Finding the share of Li replaced by K that gives Li2S (antifluorite) a chosen maximum zone-centre vibration frequency

Which share of Li replaced by K gives Li2S (antifluorite) a maximum zone-centre vibration frequency of 210 cm⁻¹, within 8 cm⁻¹? We find out by calculation with PBEsol in Quantum ESPRESSO. Only the settings 0, 37.5, 87.5 and 100 % are open to us.

The starting point is 0 %. There the value is 507 cm⁻¹. The search starts at the edge of the range of settings. That first value is already too high. So every remaining candidate lies on one side. Next comes 87.5 %. The result is 208 cm⁻¹. This meets the target within the tolerance. The search took two runs.